Searching crystals that contain titanium for a target longitudinal speed of sound

We calculate the longitudinal speed of sound of 9 crystals that contain titanium one after another, with HSE06 in VASP 6.6.1, until one lands within 0.090 km/s of 6.496 km/s. The mean atomic mass of every candidate is already known:

```json
[
  {"candidate": "SrTiO3", "structure": "cubic perovskite", "mean atomic mass (u)": 36.70},
  {"candidate": "TiIrSb", "structure": "half-Heusler", "mean atomic mass (u)": 120.62},
  {"candidate": "Sr2TiSnO6", "structure": "Fm-3m", "mean atomic mass (u)": 43.78},
  {"candidate": "Ba2ZrTiO6", "structure": "Fm-3m", "mean atomic mass (u)": 50.97},
  {"candidate": "Ba2TiSnO6", "structure": "P4mm", "mean atomic mass (u)": 53.72},
  {"candidate": "Ba2HfTiO6", "structure": "P4mm", "mean atomic mass (u)": 59.70},
  {"candidate": "TiO2", "structure": "Fd-3m", "mean atomic mass (u)": 26.62},
  {"candidate": "Ba2ZrTiO6", "structure": "P4mm", "mean atomic mass (u)": 50.97},
  {"candidate": "Ba2TiPbO6", "structure": "Fm-3m", "mean atomic mass (u)": 62.57}
]
```

The choice follows a trend seen in earlier results for crystals that contain titanium. Those with a higher mean atomic mass mostly have a lower longitudinal speed of sound. The first calculation treats Ba2ZrTiO6 (Fm-3m) and yields 7.192 km/s. The result exceeds the target. We move to a higher mean atomic mass and pick Ba2TiPbO6 (62.57 u), which gives 6.099 km/s. A straight line through the last two results puts the target at a mean atomic mass of about 58.36 u. Of the remaining candidates, Ba2HfTiO6 comes closest (59.70 u) and gives 6.352 km/s. The result falls short of the target. We move to a lower mean atomic mass and pick Ba2TiSnO6 (53.72 u), which gives 6.464 km/s. The value falls within the tolerance, which makes this the crystal the search looks for.